# Setting the band gap of Au8SO3 (P-42m) by variation of biaxial strain in the (001) plane

Using PBEsol in VASP 6.6.1, runs on Au8SO3 (P-42m) are made at several values of biaxial strain in the (001) plane until the band gap comes to 0.387 eV, within 0.005 eV. The accessible settings are limited to -1.6, -0.8, 0, +0.8 and +1.6 %, and the answer is therefore confined to these values.

The initial run at +1.6 % returned 0.456 eV. Because the first run was made at the extreme setting and its result was too high, the search can proceed in one direction only. The run at +0.8 % followed and gave 0.448 eV. The last step went in the right direction but not far enough. The next run, at 0 %, gave 0.421 eV. A linear estimate from the last two results places the target near -1.01 %. The run at -0.8 %, the closest setting available, gave 0.388 eV. The target is thus met within the tolerance, and the search concludes.